For LaTi2SbO6 (Cm), we look for the pressure that gives a volume per atom of 11.585 Å³ within 0.050 Å³. The volume per atom is calculated with AM05, using SIESTA. The available settings are 0, 4, 8 and 16 GPa. Values between them cannot be run.

The first setting tried is 0 GPa, which gives 12.237 Å³. At this point the result is too high. It is known that pressure lowers the volume per atom. Applying this, the next setting is 8 GPa, and the run gives 11.595 Å³. The value is close enough to the target of 11.585 Å³, so no further run is needed.